### Candidate search by formation energy across crystals of four elements

Question: which of 12 crystals of four elements has a formation energy of −0.720 eV/atom, within 0.050 eV/atom? The formation energy is calculated for one candidate at a time with LDA in SIESTA.

For each candidate, the volume per atom is already known from earlier calculations:

```
candidate          volume per atom (Å³)
NbMoTe2Se2 (Pm)                   22.79
AlIn4Sb3As2 (R3m)                 30.42
CoPdPt2Si4 (Pm)                   13.70
Nb4SiCN2 (C2/m)                   12.99
GaInAsN (P3m1)                    18.57
KBaInP2 (P-4m2)                   35.72
Si3GeSn2C4 (R3m)                  14.42
Sn4TeSeS2 (Pm)                    26.06
Ti4WC2N3 (R3m)                     9.49
Ca2MgPN (P4/mmm)                  17.87
PdPt2IrSi4 (Pm)                   14.40
InAuTeS (R3m)                     26.87
```

Guided by earlier results for crystals of four elements, where a larger volume per atom mostly came with a higher formation energy, the search picks candidates accordingly. First up is GaInAsN, at −0.273 eV/atom. The value is above target. A smaller volume per atom should help, so Nb4SiCN2 (volume per atom 12.99 Å³) was run next and gives −0.974 eV/atom. Linear estimate from the last two results: a volume per atom of about 15.01 Å³. The closest candidate left is Si3GeSn2C4, at 14.42 Å³, which yields 0.279 eV/atom. Next, CoPdPt2Si4, picked for its smaller volume per atom of 13.70 Å³ because the last value was too high. It returns −0.700 eV/atom. CoPdPt2Si4 meets the target with −0.700 eV/atom, after four runs.